We want to find, among 12 crystals of space group C2/m, one with a density of 5.30 g/cm³ (within 0.30 g/cm³). Each candidate is calculated in turn using PET-OMat-S in UPET. The table below lists the mean atomic mass of each candidate, which is known in advance.

| candidate | mean atomic mass (u) |
|---|---|
| TaGaO4 | 52.44 |
| Hf2W2N5 | 88.30 |
| LiFeS2 | 31.73 |
| Y5InN6 | 53.62 |
| Li2GaInO4 | 32.80 |
| WMoSi4 | 65.36 |
| ScBiN2 | 70.49 |
| TiTa4VC4 | 87.07 |
| Ni3Sb4 | 94.73 |
| IrSe2 | 116.72 |
| FeNi2B3 | 34.28 |
| ZrVCo4Si4 | 49.02 |

To choose the next candidate, it helps that for crystals of space group C2/m a higher mean atomic mass has mostly gone with a higher density in earlier results. The first candidate, ScBiN2, gives 8.16 g/cm³. Since the result is too high, I moved to a crystal with a lower mean atomic mass, namely FeNi2B3 (34.28 u), which gives 7.15 g/cm³. This is too high. Going to a lower mean atomic mass leads to LiFeS2, at 31.73 u, which gives 3.68 g/cm³. This is too low. Going to a higher mean atomic mass leads to Li2GaInO4, at 32.80 u, which gives 5.26 g/cm³. This crystal matches the target within tolerance, which ends the search.